A search among crystals that contain aluminium for a given minimum direct gap

Among 12 crystals that contain aluminium, one with a minimum direct gap of 0.882 eV, within 0.100 eV, is sought. Calculations with RPBE in VASP 6.6.1 are run one candidate at a time.

The table below gives the mean atomic mass of each candidate, which is already known.

| candidate | structure | mean atomic mass (u) |
|---|---|---|
| Al5InP6 | P31m | 36 |
| LaAlO3 | I4/mcm | 43 |
| AlP | zinc blende | 29 |
| Al2SbAs | R3m | 63 |
| AlBAs2 | P3m1 | 47 |
| AlInAs2 | R3m | 73 |
| Al2BP3 | I-4m2 | 26 |
| Al2BAs3 | I-4m2 | 48 |
| LaYAl2O6 | R32 | 38 |
| TiAl2PbO6 | I-42m | 41 |
| Al2BN3 | I-4m2 | 18 |
| Al2GaInSb4 | P-4m2 | 91 |

We choose candidates using a trend in earlier results for crystals that contain aluminium. In these, the minimum direct gap is mostly smaller when the mean atomic mass is higher.

Al2SbAs is the first candidate. It gives 0.378 eV. The value falls short of the target. Al2BAs3, whose mean atomic mass is lower at 48 u, is calculated next. It gives 0.837 eV. The value fits the target within the tolerance. The search ends after two runs.